# A target volume per atom among crystals that contain oxygen

Goal: a volume per atom of 13.5 Å³, within 0.2 Å³, among 12 crystals that contain oxygen. Method: AM05 in Quantum ESPRESSO, applied to one candidate after another. We already know the mean atomic mass of every candidate. It is listed below:

| candidate | structure | mean atomic mass (u) |
|---|---|---|
| NaAlO2 | R-3m | 20.5 |
| BaTiO3 | R3m | 46.6 |
| K2TaNbO6 | P4/mmm | 44.8 |
| SnPbO3 | P4mm | 74.8 |
| Sr2VReO6 | Fm-3m | 50.8 |
| MgCd3O4 | P3m1 | 53.2 |
| Ca6SiGeO2 | P4/mmm | 37.3 |
| BiVO4 | I4_1/amd | 54.0 |
| MgO | rock salt | 20.2 |
| MgZnO2 | P4/mmm | 30.4 |
| SrHfO3 | I4/mcm | 62.8 |
| PbO2 | Pa-3 | 79.7 |

Among crystals that contain oxygen, a higher mean atomic mass mostly goes with a larger volume per atom. Earlier results show this. It guides which candidate to try next. The first candidate is SnPbO3. Its volume per atom comes out as 13.8 Å³. Too high. The next choice is SrHfO3, whose mean atomic mass is lower, at 62.8 u. Its result is 13.6 Å³. That crystal meets the target of 13.5 Å³. The search ends after two runs.